Lattice parameter a of Th5Sb3 (P6_3/mcm) as a function of pressure

Which pressure brings the lattice parameter a of Th5Sb3 (P6_3/mcm) to 9.194 Å, within 0.010 Å? PBEsol calculations in the unnamed plane-wave code are made at several settings to find out. The available settings are limited to 0, 2, 4 and 8 GPa.

A first calculation at 4 GPa yields 9.133 Å. It is known that pressure usually shortens the lattice parameters. The value so far being too low, 2 GPa was chosen next and gave 9.193 Å. The value is close enough to the target, so no further run is needed. The search took two runs.